The aim is to identify the biaxial strain in the (100) plane for which Cs2Rb2BrCl3 (P4mm) exhibits a volume per atom of 36.579 Å³ within 0.050 Å³. The calculations employ PBE as implemented in VASP. The available runs are restricted to settings of -0.8, 0, +0.8 and +1.6 %.

At 0 %, the first result is 35.905 Å³.

The value obtained so far is too low. Since stretching a crystal usually gives it more volume, the next run used +1.6 %, which gave 36.571 Å³. The result agrees with the target of 36.579 Å³ within the tolerance, which concludes the search.